Worked exercise: searching crystals that contain gold for a given density

There are 13 candidates, all of them crystals that contain gold. We want one with a density of 20.969 g/cm³, accurate to 0.400 g/cm³. The calculations use LDA, run in the unnamed plane-wave code.

The table below gives the known mean atomic mass of every candidate.

| candidate | mean atomic mass (u) |
|---|---|
| Ag3Au (P-3m1) | 130.1 |
| Cu4AuSn (C2) | 95.0 |
| AlAu (Cmmm) | 112.0 |
| La2Fe3AuSi4 (P-4m2) | 75.5 |
| AgAu3 (P-3m1) | 174.7 |
| AuPt (CsCl type) | 196.0 |
| MgAu (CsCl type) | 110.6 |
| Au2PdPt (P-6m2) | 173.9 |
| La2Mn3AuSi4 (P-4m2) | 75.2 |
| La2Ti3AuSi4 (P-4m2) | 73.1 |
| CrAuO2 (C2/m) | 70.2 |
| Au5Sn (R32) | 183.9 |
| NiAuSn8 (C222) | 120.5 |

For crystals that contain gold, earlier results link the mean atomic mass to the density. A higher mean atomic mass mostly comes with a higher density. The search follows this trend.

Step 1: calculate CrAuO2. The result is 10.482 g/cm³.

The last result lies below the target. We pick AgAu3, since its mean atomic mass of 174.7 u is higher. Its result is 17.658 g/cm³.

We are below the target. We therefore move to a higher mean atomic mass. The candidate AuPt has 196.0 u and gives 20.776 g/cm³.

This lies within the tolerance. The search therefore stops at this crystal.